The share of Pb replaced by Sr at which PbS (rock salt) attains a lattice parameter a of 5.9058 Å, within 0.0020 Å, is sought through calculations with LDA in SIESTA. Results are available solely for 0, 25, 50, 75 and 100 %.

At 50 % the result is 5.9006 Å. The result falls short of the target, and a single run fixes no direction, so a trial at 100 % is made, giving 5.9265 Å. The runs at 50 % and 100 % enclose the target, and 75 %, lying between them, gives 5.9124 Å. The target of 5.9058 Å lies between the results for the adjacent settings 50 % and 75 %, neither of which is within the tolerance. The search therefore ends without a match. The nearest result, 5.9006 Å, belongs to 50 %, and linear interpolation places the target at about 61 %.